The task is to find which of 8 crystals that contain phosphorus has a band gap of 1.3 eV, to within 0.1 eV. Calculations with PBE+D3(BJ) in VASP 6.6.1 give the band gap of one candidate at a time. Before these calculations, the crystal structures had been relaxed with PBE.

For every candidate, the mean atomic mass is available beforehand and appears in the table below.

| candidate | structure | mean atomic mass (u) |
|---|---|---|
| Mg2Ge2AsP3 | C2 | 45 |
| Al2BAs2P | I-4m2 | 41 |
| GaP | wurtzite | 50 |
| AlIn3As2P2 | Amm2 | 73 |
| Zn3P2 | Ia-3 | 52 |
| AlInBAs2P | C222_1 | 56 |
| B5P3N2 | Imm2 | 17 |
| AsPO5 | Cc | 27 |

Earlier results for crystals that contain phosphorus show that those with a higher mean atomic mass mostly have a smaller band gap, and this guides the choice of the next candidate.

1. We begin with AsPO5 and obtain 2.8 eV.
2. That is too high, so the next candidate has a higher mean atomic mass: AlInBAs2P, at 56 u. It gives 0.5 eV.
3. A straight line through the last two results puts the target at a mean atomic mass of about 46 u. Of the candidates left, Mg2Ge2AsP3 comes nearest with 45 u, and it gives 1.3 eV.

This meets the target of 1.3 eV, so this crystal is the one sought.